Aim: find the biaxial strain in the (001) plane at which the density of GaAuSeS (Cm) reaches 7.32 g/cm³, within 0.01 g/cm³. Calculations with PBE+D3(BJ) in VASP 6.6.1 answer this. The choice of setting is limited to -1, -0.5, 0, +0.5 and +1 %.

At 0 %, the first run gives 7.34 g/cm³. The value so far is too high. Since stretching a crystal usually lowers its density, the next setting is +0.5 %. It gives 7.31 g/cm³. The run at +0.5 % gives 7.31 g/cm³. This meets the target of 7.32 g/cm³. Total: two runs.